# NaScHf2O6 (I-42m): band gap as a function of pressure

A search was made for the pressure that brought the band gap of NaScHf2O6 (I-42m) to 3.210 eV, within 0.009 eV, using calculations with PBE in Quantum ESPRESSO. Runs were possible only at the following settings: 0, 4, 8 and 16 GPa.

The first run, at 0 GPa, gave 3.159 eV. Since the first run already lay at an end of the range and fell below the target, the remaining choices lay on a single side. The search moved to 8 GPa, where the result was 3.262 eV. A linear estimate from the last two runs placed the target near 4.0 GPa. The run was made at the closest available setting, 4 GPa, and gave 3.215 eV. This value satisfied the tolerance set for the target, and the search finished after three runs in total.

All runs from the preceding account are collected in the table below, in chronological order.

```
pressure (GPa)  band gap (eV)
0                       3.159
8                       3.262
4                       3.215
```